The aim is a maximum zone-centre vibration frequency of 450.7 cm⁻¹ for Cd2SiGeP4 (I-4), within 4.0 cm⁻¹. The share of P replaced by As required is searched for with r2SCAN in the unnamed plane-wave code. Calculations are available for 0, 25, 50, 75 and 100 % only.

A first run at 75 % gives 438.7 cm⁻¹. The value is too low. Since one run does not show which way to go, a second run is made at 25 %, giving 458.9 cm⁻¹. From the last two runs, a straight line suggests about 45 %. The closest setting available is 50 %, which yields 449.4 cm⁻¹. At 50 %, a value of 449.4 cm⁻¹ is found, which meets the target. The search required three runs.